We search for the biaxial strain in the (001) plane that sets the mean nearest-neighbour distance of Si2Ge (C2/m) to 2.3540 Å within 0.0030 Å. Each run uses PBEsol in GPAW. Calculations are available only at -4.5, -3, -1.5 and 0 %.

We start at 0 %. This gives 2.3737 Å. The result to date is too high. The next step follows from the fact that stretching a crystal usually moves its atoms apart. Setting −3 % gives 2.3309 Å. A straight line through the last two runs reaches the target near −1.4 %. The nearest available setting is −1.5 %. It gives 2.3529 Å. The target, 2.3540 Å, is thus met within the tolerance. In total the search took three runs.